For ZnTe (wurtzite), the band gap depends on strain along [0001] under uniaxial stress. Which value gives 1.193 eV, within 0.009 eV? PBEsol calculations in GPAW 26.7.0 decide. We may pick from 0, +0.8, +1.6 and +2.4 %. No other setting can be run.

At 0 %, the first run gives 1.311 eV.

At the end of the range, the first run gave a value that is too high. That leaves settings on one side only. Next is +0.8 %, which gives 1.256 eV.

Next comes a linear estimate. The last two runs point to about +1.72 %. At +1.6 %, the closest setting, the result is 1.198 eV.

The result matches 1.193 eV within the tolerance. We stop here.